The biaxial strain in the (111) plane is sought at which TaC (rock salt) has a density of 14.854 g/cm³, to within 0.040 g/cm³. The density is calculated with HSE12 using the unnamed plane-wave code. Calculations are available only at the following settings: -3.6, -2.4, -1.2 and 0 %.

Run 1 is made at 0 % and gives 14.597 g/cm³. It is known that stretching a crystal usually lowers its density. As the value was too low, the search moved to −1.2 %, and the result was 14.830 g/cm³. The deviation from the target is within the tolerance. The search therefore ends.